# Screening crystals that contain antimony for a target effective electron mass

This search covers 11 crystals that contain antimony. We seek an effective electron mass of 0.32 mₑ within 0.02 mₑ. Each candidate is calculated in turn with PBE+D3(BJ) in VASP 6.6.1.

The table lists the band gap of each candidate, taken from earlier calculations.

```
candidate       structure  band gap (eV)
Bi2Sb2TeSe2S3          Cm          0.454
LiNbSb2O6            P4mm          0.572
Cd2SbPS6               Cm          1.296
BiSbBr6                C2          2.285
AlGaSbAs              R3m          0.403
BiSbS2I2           Pmc2_1          1.592
Sb2PI2Cl           Pmc2_1          0.470
Al4Ga2Sb3As2P          Pm          0.352
SbSeI                Pnma          1.311
SbSI                 Pnma          1.558
Sc4Sb3AsTe4Se8        R3m          0.419
```

Earlier results for crystals that contain antimony show that a larger band gap mostly goes with a larger effective electron mass. This guides the choice. A first calculation, for Bi2Sb2TeSe2S3, gives 0.17 mₑ. Below the target, the search moves to a larger band gap and takes Cd2SbPS6 (1.296 eV). This gives 0.25 mₑ. Since this is too low, a crystal with a larger band gap is taken next: SbSI, with a band gap of 1.558 eV, which gives 0.33 mₑ. It meets the target within the tolerance. The search ends after three runs.